Searching among crystals that contain tellurium for a chosen longitudinal speed of sound

The aim of this search is to find which of 15 crystals that contain tellurium has a longitudinal speed of sound of 4.893 km/s, within 0.080 km/s. The longitudinal speed of sound is calculated with SevenNet-0 in SevenNet for one candidate at a time.

For all candidates the mean atomic mass is available in advance, as shown below.

\begin{tabular}{lr}
\hline
candidate & mean atomic mass (u) \\
\hline
Mg3TeS2 (P3m1) & 44 \\
Li2Ga2TeSe3 (C2) & 65 \\
ZnCd3Te2Se2 (Cmm2) & 102 \\
CaTe3 (P4/mmm) & 106 \\
Sc2TeO2 (I4/mmm) & 50 \\
NaY3TeSeS3 (P-6) & 66 \\
MgGa2Te4 (I-4) & 96 \\
Hg6TeSe5 (P3m1) & 144 \\
Cd6TeSe5 (P3m1) & 100 \\
Zn4TeSe3 (P3m1) & 78 \\
Pb2TeSe (R-3m) & 155 \\
Zn6TeSe5 (P3m1) & 76 \\
CdSn2Te2Se (P3m1) & 114 \\
Be4Te3O (P-43m) & 54 \\
AlAuTe2 (P3m1) & 120 \\
\hline
\end{tabular}

Earlier results for crystals that contain tellurium indicate that a higher mean atomic mass mostly goes together with a lower longitudinal speed of sound. The choice of candidates was based on this.

1. The first calculation is made for Li2Ga2TeSe3 and gives 3.289 km/s.
2. This is too low, so a crystal with a lower mean atomic mass is tried next: Mg3TeS2, whose mean atomic mass is 44 u. It gives 4.848 km/s.

With this result the search is complete: this crystal is the one that was looked for, and it took two runs to find it.